**Searching among crystals that contain zinc for a target band gap**

Among 8 crystals that contain zinc, we look for a band gap of 0.543 eV, allowing a tolerance of 0.100 eV. The band gap is computed with r2SCAN in GPAW, one candidate at a time. Earlier calculations provide the formation energy for every candidate. These values are collected below.

```
candidate    structure  formation energy (eV/atom)
ZnSiO3            R-3c                       −2.08
MgZnSe2           P3m1                       −1.14
Zn6Te5Se          Cmmm                       −0.26
Zn2TeSe           R-3m                       −0.35
Zn3CdTe2SeS       P3m1                       −0.63
ZnAg2GeTe4         I-4                       −0.23
ZnGeO3             R-3                       −1.76
ZnCd2SeS2         P3m1                       −0.80
```

Earlier results for crystals that contain zinc show a tendency for the band gap to be smaller when the formation energy is higher. This is used to guide the selection.

A first calculation for ZnGeO3 yields 3.135 eV. Because this is too high, the search moves to Zn2TeSe, a crystal with a higher formation energy of −0.35 eV/atom. Its result is 0.000 eV. A straight line through the last two results puts the target at a formation energy of about −0.59 eV/atom. Of the crystals left, Zn3CdTe2SeS comes nearest, with −0.63 eV/atom, and gives 0.293 eV. A linear estimate from the last two results places the target near a formation energy of −0.87 eV/atom. The closest remaining candidate is ZnCd2SeS2 (−0.80 eV/atom), which yields 1.119 eV. For the wanted crystal, the guiding rule and the computed results point to a formation energy in the range from −0.80 eV/atom to −0.63 eV/atom. None of the candidates not yet tried lies within that range, and so the search stops after the four runs. The nearest value we obtained was 0.293 eV, for Zn3CdTe2SeS.